For ScTiC2 (R-3m), the aim was to find the strain along [0001] under uniaxial stress at which the uniaxial stress came to 5.7 GPa, to within 0.5 GPa. This was done by calculations with PBEsol, using GPAW. Calculations could be performed at -2, -1, +1 and +2 %, and at these settings alone.

The value obtained in the first run, at +1 %, was 2.7 GPa. The current result was too low. As more stretching needs more tensile stress, the setting was moved to +2 %, where the value came out at 5.5 GPa. This lay within the tolerance of the target, and the search ended there after two runs.